Search over biaxial strain in the (001) plane for a chosen density of MnCoNiW (Fmmm)

Using PET-OMAD-S in UPET 0.3.1, I search for the biaxial strain in the (001) plane that gives MnCoNiW (Fmmm) a density of 13.00 g/cm³, with a tolerance of 0.03 g/cm³. The workflow only runs at a fixed set of settings, so I can choose among -1.5, -0.75, 0, +0.75 and +1.5 % and no other values.

I start at -1.5 %, which gives 13.13 g/cm³. At this point the result was too high. It is known that stretching a crystal usually lowers its density, so the next run used -0.75 % and gave 13.01 g/cm³. The value is within the tolerance, which completes the search in two runs.